The question here is which of 12 crystals that contain sulfur has a minimum direct gap of 2.32 eV, within 0.20 eV. The minimum direct gap is calculated with r2SCAN in VASP, one candidate at a time. Before these calculations, all structures were relaxed with PBE. The candidates and their known mean atomic mass are these:

<table>
<tr><th>candidate</th><th>mean atomic mass (u)</th></tr>
<tr><td>Sn2SeS (Pmn2_1)</td><td>87.1</td></tr>
<tr><td>K2Al2SO3 (R-3m)</td><td>26.5</td></tr>
<tr><td>Na2SO4 (Fddd)</td><td>20.3</td></tr>
<tr><td>Hf2TeS3 (Ima2)</td><td>96.8</td></tr>
<tr><td>BiSI (Pnma)</td><td>122.6</td></tr>
<tr><td>Cd2Pb8Te5S5 (Cm)</td><td>134.0</td></tr>
<tr><td>Zn4Te2SeS (P3m1)</td><td>78.5</td></tr>
<tr><td>In4Te2SeS (Cm)</td><td>103.2</td></tr>
<tr><td>ZnS (NiAs type)</td><td>48.7</td></tr>
<tr><td>CsLiH4SO5 (Cm)</td><td>21.3</td></tr>
<tr><td>Tl2SnAs2S6 (P-3)</td><td>79.1</td></tr>
<tr><td>Zn2SeS (P-4m2)</td><td>60.4</td></tr>
</table>

Since earlier results for crystals that contain sulfur show that a higher mean atomic mass mostly goes with a smaller minimum direct gap, this trend serves as a guide in the search.

The first candidate is CsLiH4SO5, and its minimum direct gap comes out as 5.41 eV. The value lies above the target, so the next candidate should have a higher mean atomic mass. We choose Sn2SeS (87.1 u) and obtain 1.29 eV. A straight line through the last two results puts the target at a mean atomic mass of about 70.7 u. Of the remaining candidates, Zn4Te2SeS comes nearest with 78.5 u, and it gives 0.83 eV. The result for Zn4Te2SeS moved away from the target, against the rule of thumb, so the mean atomic mass is evidently not all that matters. Since the result is too low, we move to ZnS, whose mean atomic mass of 48.7 u is lower. Its result is 2.20 eV. This crystal is the one we were looking for, found after four runs.